A target density of 3.76 g/cm³ for Si6GeC5 (Cm), within 0.01 g/cm³, is approached by varying the biaxial strain in the (010) plane, with each run computed using PBEsol in GPAW. No settings other than -4.5, -3, -1.5 and 0 % were available for the calculations.

The first run, at 0 %, gives 3.54 g/cm³. Because stretching a crystal usually lowers its density and the current value was too low, -1.5 % was chosen for the next run, giving 3.63 g/cm³. The target is estimated at roughly -3.7 % by a straight line through the last two points. The calculation is performed at the nearest available setting, -3 %, giving 3.70 g/cm³. A straight line through the last two runs reaches the target at about -4.3 %. The nearest available setting, -4.5 %, gives 3.76 g/cm³. The target of 3.76 g/cm³ is thus met within the tolerance, and no further runs were required.